### Looking among crystals of space group P-4m2 for a set effective electron mass

Which of 11 crystals of space group P-4m2 has an effective electron mass of 0.680 mₑ, to within 0.010 mₑ? The effective electron mass is calculated with PBEsol in GPAW, one candidate at a time. The band gap of every candidate is already known from earlier calculations. The values are these.

| candidate | band gap (eV) |
|---|---|
| CdPbS2 | 1.0 |
| ZnCdSe2 | 0.7 |
| ZrHf2SnO8 | 2.6 |
| AlIn5P6 | 0.9 |
| KTiCuN2 | 1.0 |
| Hf4Si2GeSnO16 | 3.7 |
| CsKMgSe2 | 1.5 |
| AlBN2 | 2.9 |
| Zn2SeS | 1.6 |
| Na3Ag3I2O2 | 0.4 |
| YCuS2 | 1.2 |

For crystals of space group P-4m2, earlier results link a larger band gap with a larger effective electron mass in most cases. That trend steers the choice of candidate.

The first candidate is CsKMgSe2, with an effective electron mass of 0.291 mₑ. That is too low, so next comes a crystal with a larger band gap: Hf4Si2GeSnO16, at 3.7 eV. It gives 0.680 mₑ. This is the crystal that was looked for, so the search ends here.